Using VASP 6.6.1 with PBEsol, I looked for the biaxial strain in the (100) plane at which the density of CoNiRu (Cm) came to 10.36 g/cm³, allowing a deviation of 0.02 g/cm³. The set of settings open to calculation was -1.2, 0, +1.2 and +2.4 %, and nothing else.

My first run was at 0 %. It gave 10.56 g/cm³. With the result too high, I used the fact that stretching a crystal usually lowers its density to pick the side of the next step. +1.2 % gave 10.45 g/cm³.

A linear estimate from the previous two points gave about +2.2 %. I ran the nearest available setting, +2.4 %, which gave 10.35 g/cm³. That was within the tolerance of the target, so the search stopped there.